Calculations with PBE in the unnamed plane-wave code are used to find the share of Si replaced by Pb at which the lattice parameter a of Si3Ge4Sn (Amm2) comes to 4.142 Å, within 0.030 Å. The choice is limited to 0, 33.3, 66.7 and 100 %, since these are the only settings at which runs can be made.

A first run is made at 0 %. It gives 4.059 Å.

The first run used a setting at one end of the available range, and its result was too low. Only settings on one side of it remain, so the next run uses 33.3 %, which gives 4.202 Å.

Since the results for 0 % and 33.3 % bracket 4.142 Å but neither is within the tolerance, no available setting meets the target. The closest result, 4.202 Å, comes from 33.3 %. A linear estimate between the two puts the target at approximately 19 %.